The search covers 14 crystals that contain sulfur. The goal is a bulk modulus of 52.94 GPa within 2.00 GPa, calculated for each candidate in turn with PBEsol in VASP 6.6.1. The table below lists the volume per atom of each candidate, taken from earlier calculations.

\begin{tabular}{lrr}
\hline
candidate & structure & volume per atom (Å³) \\
\hline
Be4TeS3 & P-43m & 16.021 \\
Sc2CS & P3m1 & 19.453 \\
KNbS3 & R3m & 22.861 \\
K4SeS & P4/mmm & 34.890 \\
WS2O & P4/mmm & 20.611 \\
PdPtSe2S2 & P2\_1/c & 20.909 \\
Cd4TeS3 & Cm & 26.959 \\
Mg2TeS & R3m & 27.535 \\
Mg2Hg2SeS3 & Fmm2 & 24.761 \\
Zn5SeS4 & R3m & 19.853 \\
Cu2ZnSnS4 & I-42m & 19.434 \\
Ni3Pb2S2 & R-3m & 17.190 \\
Mg2ZnCdS4 & Cm & 22.208 \\
Hg4TeSeS2 & Pm & 28.493 \\
\hline
\end{tabular}

Past results for crystals that contain sulfur guide the search. In these crystals a larger volume per atom mostly means a lower bulk modulus.

1. First you compute WS2O and get 136.75 GPa.
2. Since the value exceeds the target, K4SeS comes next, with a larger volume per atom of 34.890 Å³. It gives 18.70 GPa.
3. The last two points suggest, on a straight line, a volume per atom of roughly 30.748 Å³. Among the remaining crystals Hg4TeSeS2 is closest, at 28.493 Å³. Its result is 51.02 GPa.

That matches the target of 52.94 GPa, and the search ends after three runs.